# Finding the share of Se replaced by As for a target lattice parameter b in Cu2Se (Cmcm)

At which share of Se replaced by As does the lattice parameter b of Cu2Se (Cmcm) come to 7.5395 Å, within 0.0010 Å? This is answered with calculations in the unnamed code, using PBE. The available settings are limited to 0, 6.25, 12.5 and 25 %.

The search starts at 0 %. The result is 7.5330 Å.
The first run was made at a setting at one end of the range, and its value was too low, so only settings on one side remain. The next run therefore uses 6.25 %, which gives 7.5392 Å.
That meets the target of 7.5395 Å. No further runs are needed.